From 11 crystals that contain aluminium, a crystal with a band gap of 4.912 eV, within 0.050 eV, was sought. Each candidate was calculated individually with LDA in GPAW 26.7.0.

The mean nearest-neighbour distance of each candidate, known from earlier calculations, is listed below.

```json
[
  {"candidate": "Al2Rh", "structure": "antifluorite", "mean nearest-neighbour distance (Å)": 2.5038},
  {"candidate": "ZnAlIn", "structure": "P4mm", "mean nearest-neighbour distance (Å)": 2.6485},
  {"candidate": "TiAlWC", "structure": "P6_3mc", "mean nearest-neighbour distance (Å)": 2.2474},
  {"candidate": "Al2AsP", "structure": "R3m", "mean nearest-neighbour distance (Å)": 2.3768},
  {"candidate": "AlN", "structure": "NiAs type", "mean nearest-neighbour distance (Å)": 2.0245},
  {"candidate": "AlCuPd2", "structure": "P4/mmm", "mean nearest-neighbour distance (Å)": 2.5963},
  {"candidate": "AlIn2As3", "structure": "Imm2", "mean nearest-neighbour distance (Å)": 2.4927},
  {"candidate": "Hf2TiAlC4", "structure": "Pmmm", "mean nearest-neighbour distance (Å)": 2.1973},
  {"candidate": "Ba2TaAlO6", "structure": "P4/mmm", "mean nearest-neighbour distance (Å)": 2.1113},
  {"candidate": "Al3GaAs3P", "structure": "Pm", "mean nearest-neighbour distance (Å)": 2.3982},
  {"candidate": "AlInSbAs", "structure": "Pmm2", "mean nearest-neighbour distance (Å)": 2.5559}
]
```

Earlier results for crystals that contain aluminium showed that those with a larger mean nearest-neighbour distance mostly had a smaller band gap. This guided the choice of candidates.

The initial candidate, Al2AsP, gave a band gap of 1.238 eV. The next candidate, AlN, was chosen for its smaller mean nearest-neighbour distance of 2.0245 Å, because the previous value was too low. It gave 4.894 eV. This value agreed with the target of 4.912 eV within the tolerance, and the crystal was taken as the one sought.